How the pressure controls the lattice parameter c of ScInN2 (P4/mmm)

The task is to find the pressure at which ScInN2 (P4/mmm) has a lattice parameter c of 4.519 Å, to within 0.004 Å, using calculations with PBEsol in VASP 6.6.1. The set of possible settings is fixed: runs can be made at 0, 3, 6 and 12 GPa, but not at any other value.

The first calculation, at 0 GPa, yields 4.607 Å. Since the value is too high and pressure usually shortens the lattice parameters, there is no need to test settings on the other side. The next run, at 3 GPa, produces 4.582 Å.

A straight line through the last two runs reaches the target at about 10.6 GPa. The nearest available setting is 12 GPa, and it gives 4.517 Å. Since the value now falls within the tolerance, no further runs are needed, and the search finishes after three runs.